Among 10 crystals of space group Pmm2, we look for a minimum direct gap of 1.82 eV, give or take 0.08 eV. The candidates are calculated one after another using PBE in Quantum ESPRESSO 7.5.

For each candidate, the formation energy is known from earlier calculations and appears below.

\begin{tabular}{lr}
\hline
candidate & formation energy (eV/atom) \\
\hline
AuSn2PO6 & -0.9421 \\
Na2TaNbO6 & -2.5663 \\
Ge4Te2SeS & -0.1267 \\
Ga3InAs3P & -0.3201 \\
KSn2BiO6 & -1.4754 \\
ZrHf2GeO8 & -2.8509 \\
AuSn2AsO6 & -0.9056 \\
MgCdSeS & -0.9770 \\
Ba3HfTi2O9 & -3.1710 \\
CaMgAsI & -0.9222 \\
\hline
\end{tabular}

Earlier results give us a hint for crystals of space group Pmm2. Those whose formation energy is higher mostly have a minimum direct gap that is smaller, so we pick candidates with that in mind.

The search begins with CaMgAsI, which gives 1.35 eV.

With the result below the target, the next choice is MgCdSeS, which has a lower formation energy of -0.9770 eV/atom. Its result is 1.55 eV.

Too low. We move to KSn2BiO6, whose formation energy is lower at -1.4754 eV/atom, and get 1.78 eV.

That meets the target of 1.82 eV, and this crystal is the one we were after.